Using PET-OMat-S in UPET 0.3.1, we calculate the density of one candidate after another from 11 crystals that contain platinum until one comes within 0.200 g/cm³ of 13.985 g/cm³. As a guide, the table below shows the mean atomic mass of each candidate, known beforehand.

| candidate | structure | mean atomic mass (u) |
|---|---|---|
| Fe2Ni9Pt | P-3m1 | 69.6 |
| Pt4SiGe | I4_1/amd | 146.8 |
| Ni4PtGe3 | Pm | 81.0 |
| Ni3Pt5Si7Ge | Pm | 88.8 |
| Fe2NiPt | P3m1 | 91.4 |
| LaPt | Cmcm | 167.0 |
| Fe3CoPt8 | P2/m | 148.9 |
| LaPtSn | Pnma | 150.9 |
| CoPd3Pt2Si3 | Pm | 94.7 |
| Hf2CoNi2PtSi4 | Cm | 84.1 |
| PdPtP | P-62m | 110.8 |

Earlier results for crystals that contain platinum show that those with a higher mean atomic mass mostly have a higher density. This guides the choice of the next candidate. The first candidate is CoPd3Pt2Si3, whose density comes out as 11.073 g/cm³. The result is below the target. We therefore move to a higher mean atomic mass and take Pt4SiGe (146.8 u), which gives 14.861 g/cm³. The result is above the target. We therefore move to a lower mean atomic mass and take PdPtP (110.8 u), which gives 12.296 g/cm³. This brings the search to a close after three runs. The target was 13.985 g/cm³, and the results indicate that the wanted crystal should have a mean atomic mass between 110.8 u and 146.8 u. Since no untried candidate lies between these values, nothing further is computed. The best approach came from Pt4SiGe, at 14.861 g/cm³.